Question for this entry: which of the 9 crystals of three elements reaches a mean nearest-neighbour distance of 2.287 Å (within 0.020 Å)? Each candidate gets its own revPBE+D3(BJ) calculation in SIESTA.

I list the known mean atomic mass of every candidate here:

```
candidate  structure  mean atomic mass (u)
GaInSb2          R3m                107.02
GaInP2           R3m                 61.62
Na3Ag2F5        R-3m                 37.97
In2SeS         P-3m1                 85.17
GaInAs2          R3m                 83.60
Ga3InSe4        P3m1                 79.98
ZnAl2S4          R3m                 35.37
CdHg2Te3        Imm2                149.40
GaInN2           R3m                 53.14
```

I go by a trend among crystals of three elements: a higher mean atomic mass usually comes with a larger mean nearest-neighbour distance.

I started with GaInP2 and got 2.411 Å. That is too high, so next is a crystal with a lower mean atomic mass: Na3Ag2F5, at 37.97 u. It gives 2.353 Å. Too high. I moved to ZnAl2S4, whose mean atomic mass is lower (35.37 u), and got 2.298 Å. Good enough: this crystal meets the target, and it took three runs.